At which thickness of a film with (100) faces does the density of states near the Fermi level of Ti2N (rutile) reach 1.496 states/eV per atom, within 0.040 states/eV per atom? We answer this with PBE calculations in SIESTA 5.4.2. The available settings are 5, 9.9, 14.9 and 19.8 Å. Runs at any other setting are not possible.

The first setting is 14.9 Å. It gives 0.813 states/eV per atom. Too low. With only one point, the direction is unclear. A run at 9.9 Å gives 1.063 states/eV per atom.

The last step went the right way, but not far enough. So we go on to 5 Å. It gives 1.509 states/eV per atom. The value matches 1.496 states/eV per atom within the tolerance, and no further run is needed.

The table below lists all runs in the order they were made.

| thickness (Å) | DOS within 0.2 eV of the Fermi level (states/eV per atom) |
|---|---|
| 14.9 | 0.813 |
| 9.9 | 1.063 |
| 5 | 1.509 |